**Finding the pressure that gives Ba2ZrTiO6 (P4/mmm) a chosen minimum direct gap**

We want the pressure that brings the minimum direct gap of Ba2ZrTiO6 (P4/mmm) to 2.500 eV, to within 0.004 eV. Calculations with PBEsol+D3(BJ) in the unnamed code are used to find it. In this workflow the setting can take the values 0, 4, 8, 12 and 16 GPa and nothing in between.

The first run, at 0 GPa, gives 2.413 eV. Since the first run already sat at one end of the range and fell short, the search can only continue in one direction. The next run uses 8 GPa and returns 2.474 eV. From a straight line through the last two points, the target should lie near 11.4 GPa. The nearest setting we can use is 12 GPa, and it gives 2.487 eV. A straight line through the last two runs reaches the target at about 16.0 GPa. The nearest setting available is 16 GPa, which gives 2.498 eV. This meets the target within the tolerance, and the search is complete after four runs.